Setting the in-plane stress of V2WO8 (Cmm2) through control of biaxial strain in the (001) plane

The question addressed here is at which biaxial strain in the (001) plane the in-plane stress of V2WO8 (Cmm2) equals -3.849 GPa to within 0.400 GPa. Calculations with r2SCAN in VASP are used to answer it. The available runs are restricted to the settings -1, -0.5, +0.5 and +1 %.

The first run, at +1 %, gives 4.100 GPa.

As the current value is too high and more stretching needs more tensile stress, the search moves to -0.5 %. The result there is -1.923 GPa.

The last two results, joined by a straight line, reach the target at roughly -0.98 %. At -1 %, the nearest available setting, the result is -3.807 GPa.

With this result the target of -3.849 GPa is met within the tolerance, and the search ends.